The biaxial strain in the (001) plane at which Al7As4P3 (C2) attains a mean nearest-neighbour distance of 2.4132 Å, within 0.0020 Å, is sought through calculations with SevenNet-l3i5 in SevenNet. Values exist only at -2, -1, 0, +1 and +2 %, with no intermediate settings.

Initially, at +2 %, the value is 2.4223 Å.

With the current value too high, the search moves to +1 %, because stretching a crystal usually moves its atoms apart. This setting gives 2.4144 Å.

The search ends at +1 %, where the value of 2.4144 Å meets the target.